A search among crystals that contain zirconium for a crystal with a given shear modulus

Which of 8 crystals that contain zirconium has a shear modulus of 81.10 GPa, within 3.00 GPa? We answer this by calculating one candidate at a time with SevenNet-0+D3(BJ) in SevenNet 0.13.0. The table below lists the formation energy of each candidate, known from earlier calculations.

```
candidate	structure	formation energy (eV/atom)
Sc4Zr2TiO12	R-3	-3.435
ZrPtSe4	P2/m	-0.807
Zr2N2O	I4/mmm	-2.016
Zr2TiVS8	P-3m1	-1.345
ZrSnS4	P2/m	-1.081
BaZr2O5	C2/m	-3.307
NaZr2BiO6	P4/mmm	-2.510
Ba3Zr2HfO9	P4/mmm	-3.407
```

For crystals that contain zirconium, earlier results indicate that the shear modulus is mostly lower when the formation energy is higher. The next candidate is chosen with this in mind. The first calculation, for Zr2N2O, gives 24.50 GPa. Since we are below the target, we move to a lower formation energy. Sc4Zr2TiO12, at -3.435 eV/atom, gives 83.15 GPa. This crystal is therefore the one we were looking for, and the search ends after two runs.